For WMoN2 (P3m1), the density should reach 12.52 g/cm³, within 0.01 g/cm³. The pressure needed is found with revPBE in SIESTA. The choice is limited to 0, 2, 4 and 6 GPa, since runs are possible only there.

A first run at 0 GPa yields 12.38 g/cm³.
So far the result is too low, and pressure raises the density. The search therefore continues with 2 GPa, giving 12.45 g/cm³.
By a straight line through the last two points the target lies at about 4.0 GPa. The run at 4 GPa, nearest to it, gives 12.52 g/cm³.
The target is reached at 4 GPa, where the value is 12.52 g/cm³.

Below, each run appears in the order in which it was made.

```
pressure (GPa)  density (g/cm³)
0                         12.38
2                         12.45
4                         12.52
```